The question here is at which biaxial strain in the (001) plane the band gap of In3As2P (Imm2) reaches 0.391 eV, within 0.004 eV. We answer it with r2SCAN calculations in VASP 6.6.1. Runs can be done at -1.6, -0.8, 0, +0.8 and +1.6 %, but not at any setting in between or beyond.

The first run, at 0 %, gives 0.370 eV. We are below the target, and with only one run we cannot say which way to go. Trying -1.6 % gives 0.390 eV. That meets the target of 0.391 eV. The search is complete after two runs.